## Searching over the pressure for a chosen lattice parameter a of ZrTeH2O6 (R-3)

Which pressure brings the lattice parameter a of ZrTeH2O6 (R-3) to 4.602 Å, give or take 0.005 Å? The calculations below, done with PBE in VASP, settle it. Keep in mind that calculations could only be done for 0, 4, 8 and 16 GPa.

I began at 0 GPa and got 4.698 Å. So far the result is too high, and pressure usually shortens the lattice parameters. That points to 8 GPa, and running it gave 4.646 Å.

The last two results, joined by a straight line, hit the target at roughly 14.8 GPa. So next is 16 GPa, giving 4.603 Å. That is within tolerance of the target, so the search stops here.